We want the biaxial strain in the (11-20) plane that brings the volume per atom of WMoN2 (P-3m1) to 10.112 Å³, to within 0.020 Å³. Calculations with SevenNet-0 in SevenNet 0.13.0 are used to find it. Calculations are available only at the following settings: -2, -1, 0, +1 and +2 %.

Our first setting is 0 %. The result is 10.293 Å³.

The current value is too high. Since stretching a crystal usually gives it more volume, the next setting has to lie on the side that corrects this, which is −1 %. It gives 10.201 Å³.

The linear estimate from the last two runs is about −2.0 %, so the next run is at −2 %, the nearest available setting. It gives 10.117 Å³.

Since this is close enough to 10.112 Å³, within the tolerance, no further runs are needed. The search took three runs in total.